To see at which pressure NbN (WC type) attains a change in volume per atom of −1.2 %, within 0.2 %, we run a sequence of calculations with PBEsol in Quantum ESPRESSO. The calculations are limited to a fixed set of settings, namely 3, 6, 9 and 12 GPa, and no values in between are available.

Starting at 12 GPa, we find −3.3 %. The first run used a setting at one end of the available range, and its value came out too low. Only settings on one side remain, so the next run uses 9 GPa. It gives −2.5 %.

From a linear estimate based on the last two runs, the target should lie near 4.1 GPa. The run at 3 GPa, as close as the settings allow, gives −0.9 %. Since the results at 3 GPa and 9 GPa bracket the target, the next run is at 6 GPa, in between. We obtain −1.7 %. No setting delivers a result within the tolerance. The target of −1.2 % is bracketed by the adjacent settings 3 GPa and 6 GPa, but neither one is close enough. We therefore report 3 GPa, with −0.9 %, as the nearest, and note that a linear estimate puts the target at about 4.1 GPa.